The task was to find which of 8 crystals of three elements had a maximum zone-centre phonon frequency without LO shift of 639.55 cm⁻¹, within 20.00 cm⁻¹. The maximum zone-centre phonon frequency without LO shift was calculated with vdW-DF-C09 in SIESTA for one candidate at a time. For each candidate, the volume per atom was available from previous calculations. These values are listed here.

| candidate | volume per atom (Å³) |
|---|---|
| AlGa2Sb3 (Imm2) | 29.5 |
| TaSO (Cmmm) | 15.1 |
| GeSiC2 (P-6m2) | 14.7 |
| MgAlAg2 (Heusler) | 16.9 |
| ScZnGe (P-62m) | 17.1 |
| SrAuAs (P6_3/mmc) | 24.4 |
| RbCdCl3 (cubic perovskite) | 27.9 |
| MgSnN2 (P3m1) | 14.5 |

We used a trend seen in earlier results for crystals of three elements: a larger volume per atom mostly went with a lower maximum zone-centre phonon frequency without LO shift.

RbCdCl3 was taken first, and its maximum zone-centre phonon frequency without LO shift came out at 260.45 cm⁻¹. With the result too low, we chose ScZnGe, whose volume per atom of 17.1 Å³ was smaller. Its calculation gave 244.56 cm⁻¹. With ScZnGe, the result moved away from the target although the rule of thumb suggested otherwise, so the volume per atom was not the only factor at work. The search continued. Because the last result was too low, MgSnN2, with a smaller volume per atom of 14.5 Å³, was calculated next and gave 638.59 cm⁻¹. This crystal met the requirement, and no further candidates were checked.